Which pressure brings Mg2Zn3O5 (I-4m2) to the wanted volume per atom?

This report tracks a search: we vary the pressure for Mg2Zn3O5 (I-4m2) until its volume per atom reaches 11.5 Å³ within 0.1 Å³, calculating with MACE-MPA-0+D3(BJ) in MACE. At present the workflow accepts just the settings 0, 3, 6 and 12 GPa.

Our first run uses 0 GPa and returns 12.0 Å³. The last run leaves the value too high. It is known that pressure lowers the volume per atom. Accordingly, the next run takes 3 GPa, giving 11.8 Å³. By a linear estimate, the target lies at about 7.5 GPa. The run at 6 GPa, the nearest available setting, gives 11.5 Å³. This falls within the tolerance, which completes the search in three runs.